The task is to find, among 12 crystals of space group P-6m2, a crystal whose volume per atom is 19.0 Å³ to within 0.5 Å³. The volume per atom is computed with PBEsol in VASP 6.6.1, one crystal after another. The following table gives the known mean atomic mass of each candidate.

```
candidate	mean atomic mass (u)
Ag2Pb2TeC	128.29
MgMoN2	37.07
Ta2MoCN2	82.98
HfNb2Mo3N6	61.35
DyFeNi4	75.52
Al3Ru	45.50
K2Be2BiAs	63.35
Ti4AlCoN2	38.17
LiCd7	99.23
AlNi4As3	60.81
Cu3AuSn4	107.81
AlCo6W	70.55
```

For crystals of space group P-6m2, earlier results suggest a simple rule: a higher mean atomic mass usually means a larger volume per atom. We let this rule steer the search. For DyFeNi4, the first crystal we calculate, the volume per atom is 13.1 Å³. The result is below target, so Cu3AuSn4, with a higher mean atomic mass of 107.81 u, is next. It gives 19.3 Å³. This is the crystal that meets the target of 19.0 Å³, so the search is complete.